At what strain along [100] under uniaxial stress does the minimum direct gap of BaZnSO (Cmcm) reach 3.08 eV, within 0.01 eV? Calculations with r2SCAN in VASP 6.6.1 are used to answer this. Calculations are available only at -3, -2, -1 and 0 %.

We start at 0 %, which gives 2.98 eV. With the extreme setting already giving too low a value, only settings in one direction are left to test. Next is −1 %, with a result of 3.03 eV.

The last two runs, joined by a straight line, point to about −2.0 %. At −2 %, the nearest available setting, the result is 3.08 eV. The target value 3.08 eV is reached within the tolerance, which ends the search.